# Finding the biaxial strain in the (0001) plane at which CdSn3Se2S2 (R-3m) reaches a target strain normal to the plane

At which biaxial strain in the (0001) plane the strain normal to the plane of CdSn3Se2S2 (R-3m) comes to 1.1 %, within 0.1 %, is settled here by calculations with LDA in VASP 6.6.1. Only the settings -1, -0.5, +0.5 and +1 % were available for the runs.

The first run, at -0.5 %, gives 0.6 %. It is known that a crystal that is stretched in a plane usually gets thinner across it. With the present value too low, the next run therefore uses -1 %, which yields 1.2 %.

Here the tolerance is met, and the search stops after two runs in total. Between the runs, interpolation places exactly 1.1 % at about -0.917 %.